A formation energy of -1.267 eV/atom, within 0.050 eV/atom, is wanted from one of 9 crystals that contain niobium. Calculations with PET-OMAD-S in UPET 0.3.1 test the candidates one after another. The table below shows the mean nearest-neighbour distance of each candidate, as found in earlier calculations.

| candidate | structure | mean nearest-neighbour distance (Å) |
|---|---|---|
| ZrNbSi2 | Pmc2_1 | 2.546 |
| TaNbWMoAs8 | Cm | 2.563 |
| NbCu | CsCl type | 2.677 |
| Ti2TaNbRu4 | P4/mmm | 2.679 |
| Zr2Nb3N5 | R-3m | 2.214 |
| Nb2AsP | Pc | 2.546 |
| Nb3V | Fm-3m | 2.775 |
| TiNbN2 | R3m | 1.979 |
| NbV3 | Fm-3m | 2.635 |

Among crystals that contain niobium, those with a larger mean nearest-neighbour distance mostly have a higher formation energy, according to earlier results. The search follows this.

Starting with NbCu, we obtain 0.214 eV/atom.

That is too high. So we take a crystal with a smaller mean nearest-neighbour distance: TiNbN2, at 1.979 Å. It gives -1.236 eV/atom.

This is the crystal we looked for.